At what biaxial strain in the (001) plane does the density of Al10Co3PtRh (Pm) come to 5.145 g/cm³, within a tolerance of 0.008 g/cm³? Calculations with PET-OMAD-S in UPET are used to find out. For this question the available runs cover 0, +0.75, +1.5 and +2.25 % only.

Starting at 0 %, the calculation gives 5.309 g/cm³. The value so far is too high, and since stretching a crystal usually lowers its density, the next setting to try is +0.75 %, which gives 5.255 g/cm³. Taking a straight line through the previous two runs, the target falls at about +2.28 %, and the closest setting that can be used, +2.25 %, produces 5.151 g/cm³. The value is close enough to the target of 5.145 g/cm³, which ends the search after three runs.